Searching crystals that contain chlorine for a wanted value of minimum direct gap

The exercise asked which of 11 crystals that contain chlorine had a minimum direct gap of 1.2 eV, within 0.1 eV. The minimum direct gap was calculated with PBEsol in GPAW, one candidate at a time.

The formation energy of each candidate was already known from earlier calculations and is listed below.

| candidate | structure | formation energy (eV/atom) |
|---|---|---|
| Rb2TiCl6 | Fm-3m | -1.90 |
| Na2BrCl | P4/mmm | -1.76 |
| Cs4TiSnCl12 | P4/mmm | -1.78 |
| CsLuCl4 | R-3m | -2.15 |
| GaSnCl5 | Immm | -0.99 |
| NaMgHCl2 | P2/m | -1.31 |
| Ag5PS4Cl2 | Amm2 | -0.29 |
| Rb2SI3Cl3 | R3m | -0.94 |
| TiSnCl6 | Fm-3m | -1.32 |
| FePCl | Pmn2_1 | -0.50 |
| NaAgCl2 | P3m1 | -1.13 |

The choice was guided by earlier results for crystals that contain chlorine: among them, a higher formation energy mostly came with a smaller minimum direct gap.

Starting with GaSnCl5, we found a minimum direct gap of 2.0 eV.

Being too high, the result led to the choice of Rb2SI3Cl3, a crystal with a higher formation energy of -0.94 eV/atom, which yielded 1.2 eV.

The result was within the tolerance of the target, which identified this crystal as the one sought.